To answer at which pressure the isotopically pure lattice thermal conductivity at 300 K of SiC (R3m) reaches 758.0 W/(m K) within 20.0 W/(m K), runs with PET-OMAD-S in UPET are carried out. Only the settings 0, 5, 10 and 20 GPa were available for the runs.

Starting at 0 GPa, the calculation gives 443.0 W/(m K).

Because the opening run already used the outermost setting and came out too low, the search could move in one direction only. The next run used 10 GPa, with the result 609.1 W/(m K).

The last two runs, joined by a straight line, place the target at about 19.0 GPa. At 20 GPa, the nearest setting to that, the result is 761.8 W/(m K).

The tolerance is satisfied at this point, which concludes the search.

The complete set of runs, arranged in the order in which they were made, is given in the table that follows.

| pressure (GPa) | lattice thermal conductivity at 300 K, single isotopes (W/(m K)) |
|---|---|
| 0 | 443.0 |
| 10 | 609.1 |
| 20 | 761.8 |